For MoP (WC type), the biaxial strain in the (0001) plane is varied until the strain normal to the plane is within 0.20 % of -1.00 %. The runs use SevenNet-l3i5 in SevenNet 0.13.0. The available settings are limited to -2.4, -1.2, +1.2 and +2.4 %.

Starting at -1.2 %, the result is 1.05 %. So far the result is too high. It is known that a crystal that is stretched in a plane usually gets thinner across it. This points to +2.4 % as the next setting, and it gives -1.93 %. Fitting a straight line to the last two results puts the target near +1.3 %. The run is made at +1.2 %, the nearest available setting, giving -0.99 %. This run is within the tolerance. No further settings are tried.